**Which of the films that contain scandium has the wanted ionisation energy**

Question: which of 10 films that contain scandium has an ionisation energy of 3.991 eV, within 0.100 eV? We calculate the ionisation energy one candidate at a time, using RPBE in SIESTA. We did not relax the structures again here. They had already been relaxed with PBEsol. Earlier calculations give the band gap of each candidate. The table below lists them.

| candidate | crystal structure | film | band gap (eV) |
|---|---|---|---|
| MgScGaO4(11-20) | R3m | 8.2 Å | 3.2 |
| Sc2AlN3(010) | C2/c | 13.9 Å | 0.5 |
| ScN(110) | rock salt | 6.3 Å | 0.9 |
| ScInN2(010) | Pna2_1 | 7.0 Å | 1.7 |
| YSc2InN4(100) | I-4m2 | 11.6 Å | 1.1 |
| ScPO4(110) | I4_1/amd | 9.3 Å | 4.2 |
| NaScO2(11-20) | R-3m | 7.9 Å | 3.2 |
| YScN2(010) | C2/m | 5.0 Å | 0.2 |
| ScGaInN3(11-20) | P3m1 | 9.5 Å | 0.2 |
| YSc2N3(110) | I4/mmm | 4.6 Å | 0.4 |

We pick candidates using earlier results for films that contain scandium. In that group, band gaps and ionisation energies mostly rise together.

First up is ScN(110), with an ionisation energy of 2.907 eV.

Since the value is too low, we look for a larger band gap. ScInN2(010) has 1.7 eV. It gives 3.987 eV.

This crystal meets the target of 3.991 eV within the tolerance. We stop here, after two runs.